Which pressure gives Tl3BiF6 (Fm-3m) a minimum direct gap of 2.308 eV, within 0.010 eV? Runs with LDA in GPAW settle it. Geometries come from an earlier relaxation with PBE. Calculations are limited to the settings 0, 0.5, 1 and 2 GPa.

Starting point: 0.5 GPa, giving 2.472 eV. Too high. With a single point the direction is unknown, so we try 1 GPa, which gives 2.413 eV. The linear estimate from the last two runs is about 1.89 GPa, so the next run is at 2 GPa, the closest available setting: 2.301 eV. That meets the target 2.308 eV within the tolerance. Search complete after three runs.